I want to know at what strain along [0001] under uniaxial stress the Fermi velocity of SrGaCu2 (R-3m) comes to 6.272 ×10⁵ m/s, within 0.007 ×10⁵ m/s, and I determine this from WC calculations run in GPAW 26.7.0. Structural relaxation was done separately, with r2SCAN, before the calculations reported here. Runs are available only at -1, -0.5, 0, +0.5 and +1 %.

A first calculation at -1 % yields 6.237 ×10⁵ m/s.

I began at one end of the available settings. The value was too low, so the only settings left to try were on one side, and I continued with 0 %. It gave 6.306 ×10⁵ m/s.

The straight line through the last two results meets the target at about -0.49 %. At -0.5 %, the closest setting, the result is 6.270 ×10⁵ m/s.

That is within tolerance, so I stopped there.

I list the runs here in the sequence in which I carried them out.

```
strain (%),mean Fermi velocity (×10⁵ m/s)
-1,6.237
0,6.306
-0.5,6.270
```